To find the pressure at which Co2Ni2RuSi10 (R3m) has a mean nearest-neighbour distance of 2.275 Å (within 0.002 Å), I ran a series of r2SCAN calculations in the unnamed plane-wave code. Please keep in mind that only 0, 3, 6 and 12 GPa can be computed. Intermediate settings are not accessible.

At 0 GPa, the calculation gives 2.296 Å. At this point the result is too high. It is known that pressure usually brings the atoms closer together, so the search moves to 3 GPa. This gives 2.285 Å.

A straight line through the last two runs reaches the target at about 5.7 GPa. The nearest available setting is 6 GPa, which gave 2.274 Å. The result is within the tolerance, which ends the search after three runs.